The aim is to identify which of 14 crystals that contain antimony has a maximum zone-centre phonon frequency without LO shift of 170 cm⁻¹, within 20 cm⁻¹. The maximum zone-centre phonon frequency without LO shift is calculated for one candidate at a time, using SevenNet-0 in SevenNet.

The following table lists the candidates and their known mean atomic mass.

| candidate | structure | mean atomic mass (u) |
|---|---|---|
| BSbO4 | P3_121 | 33 |
| B6Sb2AsP3 | Pm | 40 |
| PtSb2 | Pa-3 | 146 |
| LiYRhSb | F-43m | 80 |
| Ga3InSb2P2 | R3m | 79 |
| GaInSb2 | C2/m | 107 |
| In6Sb2AsP3 | Cm | 92 |
| Mg5CdSb4 | P-42m | 72 |
| SrZrNi2Sb2 | R3m | 90 |
| AlGa2SbP2 | P3m1 | 58 |
| AlIn2Sb2As | Imm2 | 96 |
| Al4SbAs2P | P3m1 | 51 |
| Ga5InSb3As3 | Cm | 88 |
| Sb4Te3Se3 | C2/m | 111 |

In earlier results for crystals that contain antimony, those with a higher mean atomic mass have mostly shown a lower maximum zone-centre phonon frequency without LO shift. The search makes use of this relation when selecting candidates. LiYRhSb is taken as the first candidate. The calculated maximum zone-centre phonon frequency without LO shift is 325 cm⁻¹. The value lies above the target. The search therefore moves to AlIn2Sb2As, whose mean atomic mass of 96 u is higher, and obtains 296 cm⁻¹. As the result is too high, a candidate with a higher mean atomic mass is taken next. For Sb4Te3Se3 (111 u), the calculation gives 168 cm⁻¹. This crystal meets the criterion, and no further candidates need to be examined.